Tuning the ionisation energy of SiC (single layer) by share of Si replaced by Ge

This search varies the share of Si replaced by Ge for SiC (single layer). The target is an ionisation energy of 4.861 eV, give or take 0.009 eV. The calculations use PBE in GPAW 26.7.0. Calculations can be done for 0, 25, 50, 75 and 100 % and for no other setting.

The first run, at 0 %, gives 5.038 eV. The first run at an extreme setting gave a value that was too high. This leaves settings on one side only. We therefore try 25 %. The result is 4.987 eV. That step helped, but not enough. We go on to 50 %. There the value is 4.938 eV. A linear estimate from the last two runs points to about 89 %. We run at 100 %, the closest setting available. The result is 4.845 eV. The results at 50 % and 100 % bracket the target. So we try 75 %, which lies between them. The result is 4.891 eV. No setting meets the target. The results for the neighbours 75 % and 100 % bracket 4.861 eV, but both miss the tolerance. The nearest is 100 %, at 4.845 eV. Linear interpolation puts the target near 91 %.